Screening films that contain carbon for a target ionisation energy

We are given 13 films that contain carbon and need one with an ionisation energy of 3.0 eV, to within 0.2 eV. Candidates are calculated one by one using HSE06@PBE in GPAW 26.7.0. These values were computed on structures relaxed beforehand with r2SCAN.

Here are the candidates together with their band gap, taken from earlier calculations.

| candidate | crystal structure | film | band gap (eV) |
|---|---|---|---|
| LaCO(010) | C2/m | 4.0 Å | 5.03 |
| K2PtC2(11-20) | P-3m1 | 5.2 Å | 1.41 |
| BaMgC2O6(11-20) | R-3m | 7.5 Å | 5.73 |
| LiC(100) | Immm | 10.9 Å | 4.64 |
| Rb2PtC2(11-20) | P-3m1 | 8.2 Å | 1.30 |
| Cs2PtC2(11-20) | P-3m1 | 5.8 Å | 1.23 |
| GeSiC2(100) | P-4m2 | 7.9 Å, H-capped | 3.05 |
| CO2(100) | P4_12_12 | 6.0 Å | 6.87 |
| K4HfCS6(010) | Imm2 | 17.0 Å | 2.72 |
| KSeCN(010) | Pbcm | 6.7 Å | 4.70 |
| Na2PdC2(11-20) | P-3m1 | 4.5 Å | 2.02 |
| Ag2CO3(001) | P2_1/m | 14.8 Å | 2.13 |
| Rb2PdC2(11-20) | P-3m1 | 5.3 Å | 1.57 |

Earlier results for films that contain carbon show that those with a larger band gap mostly have a higher ionisation energy. This guides the choice of the next candidate.

A first calculation on KSeCN(010) returns 6.4 eV. To bring the value down, Na2PdC2(11-20) is calculated (band gap 2.02 eV, smaller): 3.9 eV. Too high, then. Next is Rb2PtC2(11-20), whose band gap of 1.30 eV is smaller, and it yields 3.1 eV. This is the crystal we were looking for, so the search ends.